**Screening crystals that contain mercury for volume per atom**

Calculations with PBEsol in CP2K 2026.2, carried out for one candidate at a time, are used to find which of 11 crystals that contain mercury has a volume per atom of 29.1 Å³ within 0.3 Å³. The table below lists the candidates together with their known mean atomic mass.

| candidate | mean atomic mass (u) |
|---|---|
| Zn3HgS4 (P3m1) | 66 |
| Ba2CdHgS4 (Pmn2_1) | 89 |
| HgTe (zinc blende) | 164 |
| Hg4TeSe3 (P-43m) | 146 |
| HgCdSe2 (P3m1) | 118 |
| ZnCd2HgTe4 (P3m1) | 125 |
| ZnCd4HgTe6 (Pm) | 123 |
| HgCdTe2 (P4/mmm) | 142 |
| Hg5Te2Se2S (R3m) | 145 |
| HgPbTeSe (P4/mmm) | 154 |
| Cd3HgS4 (Cm) | 83 |

For crystals that contain mercury, previous results show a larger volume per atom in most cases where the mean atomic mass is higher. This relation directs the search. The search begins with ZnCd2HgTe4, whose volume per atom comes out as 33.4 Å³. As the result exceeds the target, the next candidate has a lower mean atomic mass. This is Ba2CdHgS4, at 89 u, which gives 26.9 Å³. This is too low, so a crystal with a higher mean atomic mass is taken next: HgCdSe2, whose mean atomic mass is 118 u. It gives 29.2 Å³. The result matches the target of 29.1 Å³ within the tolerance, so this is the crystal that was looked for.